# Search for a target mean nearest-neighbour distance among crystals with the Heusler structure

Among 14 crystals with the Heusler structure, one with a mean nearest-neighbour distance of 2.95 Å within 0.02 Å is sought. Each candidate is calculated separately using PBEsol in Quantum ESPRESSO 7.5. The table lists the mean atomic mass of the candidates, which is already available.

```
candidate  mean atomic mass (u)
AlCo2Ag                   63.18
Ti2RuOs                   96.76
MgInAg2                   88.72
TiFe2Si                   46.91
YPd2Pb                   127.24
In2NiSn                  101.76
Mg2CdAu                   89.50
NiAg2Sn                   98.29
Co2NiGe                   62.30
VInFe2                    69.36
Al2RhIr                   87.27
InNi2Ag                   85.02
VNi2Si                    49.10
ScGaCu2                   60.44
```

The choice was guided by earlier results for crystals with the Heusler structure, in which a higher mean atomic mass mostly comes with a larger mean nearest-neighbour distance.

The search begins with Co2NiGe, which gives 2.42 Å.

The value is under the target. Next is YPd2Pb, whose mean atomic mass is higher, at 127.24 u. The result is 2.94 Å.

The result for YPd2Pb, 2.94 Å, meets the target of 2.95 Å. In total two runs were needed.